Problem: determine the strain along [010] under uniaxial stress that gives ScB7N8 (Cm) a minimum direct gap of 1.371 eV ± 0.030 eV. Method: LDA, as run in SIESTA. The structures were not relaxed with the method used here but were obtained earlier with PBE+D3(BJ). The setting can take only the values 0, +1, +2 and +3 %, and each run uses one of these.

The search starts at 0 %. The result there is 0.941 eV. An extreme setting was used first, and the value it produced is below the target. Because no setting lies further out, the search proceeds inward to +2 %, which gives 1.379 eV. Since this value is within the tolerance, no further run is needed. In total, the search took two runs. If the runs are interpolated, the setting that gives exactly 1.371 eV is about +1.96 %.